Finding the share of C replaced by Ge that gives C (diamond) the wanted mean nearest-neighbour distance

At what share of C replaced by Ge does the mean nearest-neighbour distance of C (diamond) come to 2.01 Å, within 0.05 Å? This is settled by calculations with tblite using GFN1-xTB. Because runs can be performed only at 0, 12.5, 50, 87.5 and 100 %, the discussion that follows is confined to these settings.

Starting at 100 %, one obtains 2.51 Å.
A value that is too high at the very end of the range leaves only the settings on one side to be tried, and the search accordingly moved to 87.5 %, where the result was 2.31 Å.
Moving in the right direction without yet reaching the target, the search proceeds to 50 %, where the result is 2.01 Å.
This value is within the tolerance of the target, so no further runs were needed, and the search was complete after three runs.